A target volume per atom among crystals that contain copper

Calculations with PBE in Quantum ESPRESSO are run on 11 crystals that contain copper in turn. The aim is a volume per atom of 13.58 Å³. The tolerance is 0.40 Å³.

The following table lists the mean atomic mass of the candidates, which is already known.

```
candidate	structure	mean atomic mass (u)
CuRu	C2/m	82.3
Sr2CuWSe6	Fm-3m	89.6
BaGaCuP2	I-4m2	66.5
ZnCu3	P-6m2	64.0
Zn3Cu2Au7	P-62m	141.8
LiCuAu	Imma	89.2
AlCu3	Fm-3m	54.4
NbCuWO6	R3	48.5
ScCu2	I4/mmm	57.3
ZrInCuBi	P4/nmm	119.6
Ni2Cu3AgSn2	R3m	81.7
```

Among crystals that contain copper, a higher mean atomic mass mostly goes with a larger volume per atom. The search uses this to choose the next candidate.

The first calculation is for NbCuWO6. The volume per atom is 12.29 Å³.

The value is too low. AlCu3 is calculated next, because its mean atomic mass of 54.4 u is higher. The result is 12.50 Å³.

The last two results define a straight line in mean atomic mass. This line meets the target near 84.7 u. CuRu is nearest to that, at 82.3 u, and gives 13.04 Å³.

From the two latest results, a linear estimate puts the target at a mean atomic mass of 110.2 u. The next candidate is ZrInCuBi, whose mean atomic mass is 119.6 u. The calculation gives 21.38 Å³.

The value is too high. LiCuAu is calculated next, because its mean atomic mass of 89.2 u is lower. The result is 16.40 Å³.

Search outcome: no match. The wanted crystal should have a mean atomic mass between 82.3 u and 89.2 u, according to the results and the rule that guided the search. The remaining candidates all lie outside this range. Of the crystals computed, CuRu came closest, with 13.04 Å³.